Search for a target mean nearest-neighbour distance among crystals that contain lithium

The search looks among 12 crystals that contain lithium for one with a mean nearest-neighbour distance of 2.3811 Å, within 0.0400 Å. Candidates are calculated one by one with PET-OMat-S in UPET.

Known values of the mean atomic mass for all candidates are given below.

| candidate | structure | mean atomic mass (u) |
|---|---|---|
| LiHF2 | R-3m | 11.5 |
| Li4InAuSn2 | R-3m | 72.1 |
| Li8V2SbAsO12 | C2 | 22.8 |
| Na3LiBr3Cl | R3m | 43.9 |
| NaLi2As | Heusler | 27.9 |
| BaLi2 | P6/mmm | 50.4 |
| LiZr4AlC2 | P-6m2 | 52.9 |
| LiGa2CuS4 | Ama2 | 42.3 |
| LiGa2Sn | Heusler | 66.3 |
| Li6HS2Cl | C2 | 14.2 |
| Li4In2CoPd | R3m | 52.8 |
| Li2AlGa2Sn | Cm | 49.8 |

The choice among crystals that contain lithium is guided by earlier results. Within crystals that contain lithium, a higher mean atomic mass mostly comes with a larger mean nearest-neighbour distance. The first candidate is Li2AlGa2Sn, with a mean nearest-neighbour distance of 2.6762 Å. With the value too high, the next candidate is LiGa2CuS4, with a lower mean atomic mass (42.3 u). It yields 2.2760 Å. Linear estimation places the target at a mean atomic mass near 44.3 u. Among the candidates left, Na3LiBr3Cl lies nearest, at 43.9 u, and its result is 2.5998 Å. Over three runs, no crystal with the wanted mean atomic mass was found. The rule guiding the search, together with the results, puts this value between 42.3 u and 43.9 u. None of the untried candidates lies in that interval. LiGa2CuS4 came closest, at 2.2760 Å.